The aim is a density of 5.91 g/cm³ (tolerance 0.01 g/cm³) for ZnCdO2 (P3m1), to be reached by varying the biaxial strain in the (0001) plane. Calculations use MACE-MPA-0 in MACE. Runs can be carried out only at 0, +0.5, +1 and +1.5 %, with no intermediate settings.

At 0 %, the initial calculation yields 5.97 g/cm³. +1 % is chosen next because the value is too high and stretching a crystal usually lowers its density. This run gives 5.91 g/cm³. The search is complete after two runs, since this value matches the target within the tolerance.